# Adjusting share of Ag replaced by Au to reach a target transverse speed of sound in Ag (fcc)

At which share of Ag replaced by Au does Ag (fcc) have a transverse speed of sound of 1.568 km/s, to within 0.040 km/s? Calculations with r2SCAN in the unnamed code are used to answer this. For now, the runs are limited to the settings 0, 25, 50, 75 and 100 %.

The search begins at 50 %, which gives 1.413 km/s. That is too low, and one run does not show which way to go, so a second run follows at 0 %. It gives 1.708 km/s. Following a linear estimate from the last two results, the target lies near 24 %, so the next run is at 25 %. It gives 1.555 km/s. The search is complete after three runs, since the value meets the tolerance.